Crystals of three elements: a search by maximum zone-centre phonon frequency without LO shift

Which of 11 crystals of three elements has a maximum zone-centre phonon frequency without LO shift of 292.88 cm⁻¹, within 10.00 cm⁻¹? The maximum zone-centre phonon frequency without LO shift is calculated for one candidate at a time, with MACE-MPA-0+D3(BJ) in MACE. Earlier calculations provide the bulk modulus. The table shows it for each candidate.

| candidate | structure | bulk modulus (GPa) |
|---|---|---|
| ZrSiS | P4/nmm | 161 |
| Sc3In2N5 | R-3m | 192 |
| In2SeS | Pmn2_1 | 41 |
| Mg4ZnO5 | I4/mmm | 163 |
| Ga4InP5 | R3m | 80 |
| La4Te3N2 | Pnnm | 49 |
| Sb4Te3S3 | P2/m | 30 |
| TiSn3Se8 | P-3m1 | 24 |
| WMo2Se6 | Cm | 59 |
| Mg2SnTe3 | Immm | 46 |
| HgSbS3 | P-1 | 28 |

Among crystals of three elements, earlier results link bulk modulus and maximum zone-centre phonon frequency without LO shift. A higher bulk modulus mostly means a higher maximum zone-centre phonon frequency without LO shift. We pick candidates on that basis.

Start with Sc3In2N5. The result is 570.14 cm⁻¹.

That is too high. So a crystal with a lower bulk modulus is next: WMo2Se6, with 59 GPa. It gives 328.86 cm⁻¹.

The last two results give a straight line. The target lies at a bulk modulus of about 39 GPa. Of the candidates left, In2SeS is closest (41 GPa). It gives 287.84 cm⁻¹.

The result meets 292.88 cm⁻¹. This is the crystal we sought, found after three runs.